# Finding the share of Ag replaced by Au that gives MgAgSb (half-Heusler) a target lattice parameter a

We want to find the share of Ag replaced by Au at which MgAgSb (half-Heusler) has a lattice parameter a of 6.4748 Å, to within 0.0009 Å, using PBEsol in ABINIT. Because runs can only be done at 0, 25, 50, 75 and 100 %, the question has to be settled at one of these settings.

A first run at 75 % comes out at 6.4621 Å.

Since the value is too low and one point alone gives no direction, we try 50 % next, which yields 6.4669 Å.

Fitting a straight line through the two most recent results gives about 9 %, and the nearest setting, 0 %, yields 6.4748 Å.

This lies within the tolerance of the target, so the search ends here, after three runs.